## KNaLi2Se2 (P4mm): choice of biaxial strain in the (001) plane for a target volume per atom

Question: which biaxial strain in the (001) plane brings the volume per atom of KNaLi2Se2 (P4mm) to 23.108 Å³, within 0.020 Å³? Method: PBE in VASP 6.6.1. The choice of setting is limited to -2, -1, 0, +1 and +2 %.

First run: 22.996 Å³ at 0 %. A value that is too low calls for a change of setting. It is known that stretching a crystal usually gives it more volume. This points to +1 %. With +1 %, the value is 23.121 Å³. That is within the allowed distance from 23.108 Å³. The search is complete.